The task is to pick out, from 12 crystals that contain indium, one with a minimum direct gap of 0.714 eV within 0.030 eV. The candidates are calculated singly with PBE+D3(BJ) in CP2K.

Earlier calculations already give the volume per atom of each candidate, listed below.

```
candidate,volume per atom (Å³)
GaIn2AsP2 (I-4m2),24.81
In4AsP3 (P-43m),26.54
AlGa2InAs4 (P-4m2),24.43
Ga3InP4 (R3m),21.69
GaIn3S4 (Pm),24.89
AlInCdO4 (R3m),12.50
Na2In2SeO3 (Imm2),16.54
AlGaInAs3 (Cm),24.73
AlGaIn2P4 (R3m),23.01
GaInSe2 (P-6m2),27.00
InTe (P-6m2),35.61
AlIn2P3 (I-4m2),23.76
```

In earlier results for crystals that contain indium, those with a larger volume per atom have tended to show a smaller minimum direct gap, and we use that to choose the next candidate.

First up is Ga3InP4, with a minimum direct gap of 0.974 eV. The value is too high, so we went for In4AsP3, which has a larger volume per atom of 26.54 Å³. It gives 0.293 eV. From the last two points, a straight line suggests a volume per atom of about 23.54 Å³. We picked AlIn2P3, the closest remaining candidate at 23.76 Å³, and got 1.280 eV. Drawing a straight line through the two latest results, the target should sit at a volume per atom of roughly 25.35 Å³. Among those left, GaIn3S4 is nearest at 24.89 Å³. Its result is 0.704 eV. This crystal meets the target of 0.714 eV, which completes the search.